Calculations with rVV10 (unnamed code) were used to establish which strain along [1-100] under uniaxial stress brings the minimum direct gap of MoTe2 (P6_3/mmc) to 0.849 eV, with a tolerance of 0.004 eV. Only the settings 0, +1.2, +2.4 and +3.6 % were accessible in the calculations.

A value of 0.876 eV is obtained in the first run, at +2.4 %. One value that is too high does not indicate how the setting should change, so 0 % is tried next and gives 0.935 eV.

From a straight line through the two most recent results, the target should be met at roughly +3.5 %. At +3.6 %, the nearest available setting, the result is 0.848 eV. Since this is within the tolerance, no further runs are needed, and the search is complete after three runs.